This search covers 12 crystals that contain tantalum. The goal is a band gap of 2.802 eV within 0.100 eV, and candidates are calculated one after another using PBE0 in VASP. Keep in mind that the geometries come from an earlier relaxation with PBE.

For each candidate the mean atomic mass is known in advance. The values are as follows.

```
candidate	structure	mean atomic mass (u)
ScTaPb2O6	Fm-3m	73.63
Ba2TaAlO6	P4/mmm	57.86
LaTa2AlO8	P2	54.65
LuScTa2O8	P2	59.15
ScTaO4	P2_1	48.32
YTaPb2S6	C2/m	87.66
TaAg3Te2S2	Cmm2	102.98
LiTaGeO5	Pnma	42.56
Ca2TaAlO6	P4/mmm	38.41
TaNbV2O10	Pm	38.27
Na3TaH6O7	R3	21.64
TaCu3Te2S2	Cmm2	86.36
```

We rely on a trend seen earlier for crystals that contain tantalum: where the mean atomic mass is higher, the band gap is mostly smaller. This helps decide which candidate comes next.

The first candidate is ScTaPb2O6, and its band gap comes out at 4.759 eV. To bring the value down toward the target, we try a higher mean atomic mass. TaAg3Te2S2, at 102.98 u, gives 2.828 eV. This crystal meets the target of 2.802 eV within the tolerance, so it is the one we were looking for, found after two runs.